Finding the thickness of a film with (11-20) faces at which AlN (P6_3/mmc) reaches a target mean nearest-neighbour distance

For AlN (P6_3/mmc), which thickness of a film with (11-20) faces brings the mean nearest-neighbour distance to 1.8808 Å, within 0.0007 Å? We calculate it with PBEsol, using VASP. The settings we can actually compute are 6.6, 9.9, 13.2 and 16.5 Å, and no others.

We start at 13.2 Å and get 1.8938 Å.

Too high, and with a single point the direction is unclear. A second run at 6.6 Å gives 1.8813 Å.

That is within the tolerance, so the search stops here.